The task is to find, among 11 crystals of four elements, one with a volume per atom of 12.40 Å³, within 0.90 Å³. Candidates are calculated one by one with SevenNet-l3i5+D3(BJ) in SevenNet.

For guidance, here is the known mean atomic mass of each candidate:

| candidate | mean atomic mass (u) |
|---|---|
| GaAgTeSe (I2_12_12_1) | 96.04 |
| CeZrS2O2 (R3m) | 54.58 |
| Na2La2SbCl5 (I4/mmm) | 62.28 |
| BaCaTi2O6 (R3m) | 36.91 |
| BaZrSi2O7 (Imma) | 36.07 |
| ZnCd3Te2Se2 (P3m1) | 101.97 |
| Sr2TiSnO6 (Pmm2) | 43.78 |
| Cs2Sn2I3Br3 (Cmmm) | 112.37 |
| LiBiSCl2 (Cmcm) | 63.78 |
| LaScCdO4 (I4mm) | 51.47 |
| Na2La2Si3O10 (I4/mmm) | 33.41 |

For crystals of four elements, mean atomic mass and volume per atom mostly rise together in earlier results. A higher mean atomic mass thus points to a larger volume per atom. This rule is limited to crystals of four elements.

The first candidate is BaZrSi2O7. Its volume per atom comes out at 10.77 Å³. Below target. We move to a higher mean atomic mass and calculate Sr2TiSnO6, at 43.78 u. This gives 12.88 Å³. Its result meets the target of 12.40 Å³. This crystal is the answer.